**Searching crystals of three elements for a target net spin moment per atom**

Among 13 crystals of three elements, we want one whose net spin moment per atom is 0.93 μB, within 0.03 μB. The net spin moment per atom is calculated for each candidate in turn, with vdW-DF-C09 in SIESTA. All structures used here come from an earlier relaxation with PBE.

We already have the density of states near the Fermi level of every candidate from earlier calculations. The table sums it up.

<table>
<tr><th>candidate</th><th>DOS within 0.2 eV of the Fermi level (states/eV per atom)</th></tr>
<tr><td>VIrSi (P-62m)</td><td>0.899</td></tr>
<tr><td>LiFeAs (P4/nmm)</td><td>0.597</td></tr>
<tr><td>TiFeO3 (R-3)</td><td>0.451</td></tr>
<tr><td>FeNiB2 (I-4m2)</td><td>0.632</td></tr>
<tr><td>Rb2IrF6 (P-3m1)</td><td>0.807</td></tr>
<tr><td>Fe2Co2Ni (C2/m)</td><td>0.964</td></tr>
<tr><td>CoPdPt (I4mm)</td><td>0.995</td></tr>
<tr><td>TiTaO4 (Cmmm)</td><td>0.533</td></tr>
<tr><td>CoNiPd (I4mm)</td><td>1.128</td></tr>
<tr><td>NbVO4 (Cmmm)</td><td>0.588</td></tr>
<tr><td>Co2Cu4Ag (C2/m)</td><td>0.823</td></tr>
<tr><td>FeNiAu2 (P4/mmm)</td><td>1.346</td></tr>
<tr><td>Sr2RuO4 (I4/mmm)</td><td>0.505</td></tr>
</table>

Within crystals of three elements, the net spin moment per atom is mostly larger when the density of states near the Fermi level is higher, based on earlier results. We lean on that here. For the first candidate, FeNiB2, the net spin moment per atom is 0.25 μB. That is too low, so we move to a crystal with a higher density of states near the Fermi level: CoPdPt, at 0.995 states/eV per atom. It gives 0.86 μB. Since the value is too low, we try CoNiPd, which has a higher density of states near the Fermi level of 1.128 states/eV per atom. Result: 0.92 μB. This crystal fits the requirement, which wraps up the search after three runs.